**Searching crystals of four elements for a chosen net spin moment per atom**

Among 11 crystals of four elements, we calculate the net spin moment per atom of one candidate at a time with LDA in Quantum ESPRESSO 7.5, looking for one within 0.007 μB of 0.089 μB. The atomic positions and cell shapes come from an earlier relaxation with PBE+D3(BJ). Previous calculations provide a starting point: the density of states near the Fermi level of each candidate, shown here.

| candidate | structure | DOS within 0.2 eV of the Fermi level (states/eV per atom) |
|---|---|---|
| VSbI4Cl4 | Pmmm | 0.46 |
| VWSe3S | P3m1 | 0.45 |
| TiPt2Te5Se | P3m1 | 0.50 |
| VMoSe3S | P3m1 | 0.48 |
| PtReSeS3 | P3m1 | 0.88 |
| ReWSe2S2 | P3m1 | 0.48 |
| VAlAs2I2 | Cm | 0.45 |
| TaFeP2I2 | P-6m2 | 0.65 |
| VPtSe3S | P3m1 | 0.44 |
| VWSe2S2 | P-6m2 | 0.51 |
| VWSeS3 | P3m1 | 0.54 |

Previous results give us a rule of thumb for crystals of four elements. When their density of states near the Fermi level is higher, their net spin moment per atom is mostly smaller, and this guides the choice. The search begins with VWSe2S2, giving 0.039 μB. The result is below the target, so we turn to a crystal with a lower density of states near the Fermi level, namely VPtSe3S (0.44 states/eV per atom), which gives 0.175 μB. The result is above the target, so we turn to a crystal with a higher density of states near the Fermi level, namely TiPt2Te5Se (0.50 states/eV per atom), which gives 0.003 μB. Drawing a straight line through the last two points suggests a density of states near the Fermi level of roughly 0.47 states/eV per atom. The nearest remaining candidate is VSbI4Cl4 (0.46 states/eV per atom), which gives 0.078 μB. That is too low, so the next pick has a lower density of states near the Fermi level: VWSe3S, at 0.45 states/eV per atom. It gives 0.088 μB. So this is the crystal we set out to find, and it took five runs to get there.